This section searches 12 crystals that contain gold for one with a band gap of 2.51 eV within 0.10 eV. Each candidate's band gap is calculated in turn with HSEsol, using VASP 6.6.1. Each structure had already been relaxed with PBE, and these calculations were performed on the resulting geometries.

The table below lists the known mean atomic mass of each candidate.

<table>
<tr><th>candidate</th><th>mean atomic mass (u)</th></tr>
<tr><td>Na6AgAuO4 (Cmmm)</td><td>42.2</td></tr>
<tr><td>K2Au2GeSe4 (Fddd)</td><td>95.6</td></tr>
<tr><td>MgAuN (half-Heusler)</td><td>78.4</td></tr>
<tr><td>Au2SbAsO8 (C2)</td><td>59.9</td></tr>
<tr><td>MgAuP (P-62m)</td><td>84.1</td></tr>
<tr><td>Au2AsPO8 (C2)</td><td>52.3</td></tr>
<tr><td>InAuSb2 (R3m)</td><td>138.8</td></tr>
<tr><td>CsRbAu2 (Heusler)</td><td>153.1</td></tr>
<tr><td>K2InAuBr6 (Fm-3m)</td><td>86.9</td></tr>
<tr><td>Na12CuAgAu2O8 (Amm2)</td><td>40.4</td></tr>
<tr><td>AlIn4AuAs5P (Cm)</td><td>90.7</td></tr>
<tr><td>Au2BiAsO8 (C2)</td><td>67.2</td></tr>
</table>

In earlier work on crystals that contain gold, those with a higher mean atomic mass were mostly found to have a smaller band gap. Candidates are picked with this in mind.

The search starts with AlIn4AuAs5P, which gives 0.00 eV. Since the result is below the target, Na12CuAgAu2O8 is chosen next for its lower mean atomic mass of 40.4 u. Its result is 2.94 eV. A straight line through the two most recent results gives an estimated mean atomic mass of 47.8 u for the target. Au2AsPO8, whose mean atomic mass of 52.3 u is the nearest available, gives 3.29 eV. Au2AsPO8 does not follow the expected trend: its result is further from the target. The mean atomic mass alone is therefore not a reliable guide, and the search carries on. With the value above the target, a candidate with a higher mean atomic mass is needed, and Au2BiAsO8 (67.2 u) gives 2.51 eV. Au2BiAsO8 meets the target with 2.51 eV, after four runs.